### Screening films that contain gallium by band gap

Search among 11 films that contain gallium for a band gap of 0.35 eV, within 0.06 eV. Each candidate is calculated separately with PBE, using GPAW.

The following table lists the mean nearest-neighbour distance of each candidate, known from earlier calculations.

```
candidate        crystal structure    film  mean nearest-neighbour distance (Å)
AgGaS2(110)                  I-42d   4.1 Å                                2.302
Ga3AlAs4(11-20)               P3m1   8.1 Å                                2.461
AlGaAu(110)           half-Heusler   6.5 Å                                2.649
Ga3Sb2As(010)                 Imm2  12.9 Å                                2.561
Li3GaIn(11-20)                 R3m  11.5 Å                                2.750
AlGaInAs3(010)                Imm2   4.2 Å                                2.470
GaAlSb2(11-20)                 R3m   4.4 Å                                2.639
Ga2NiSe4(101)                I-42m  14.8 Å                                2.382
GaBAs2(11-20)                 P3m1   9.3 Å                                2.203
Al2Ga(001)                    Immm   8.7 Å                                2.788
AlGa2SbAs2(010)               Imm2  18.8 Å                                2.521
```

Within films that contain gallium, earlier results show that candidates with a larger mean nearest-neighbour distance mostly have a smaller band gap. The next candidate is chosen accordingly. We start with Al2Ga(001). The result is 0.00 eV. Since the value is below the target, we move to a smaller mean nearest-neighbour distance and take AlGaAu(110), whose mean nearest-neighbour distance is 2.649 Å. The result is 0.00 eV. To raise the result, Ga3Sb2As(010) is taken next, with a smaller mean nearest-neighbour distance of 2.561 Å. It gives 0.35 eV. The result is within the tolerance, so this is the crystal that was looked for.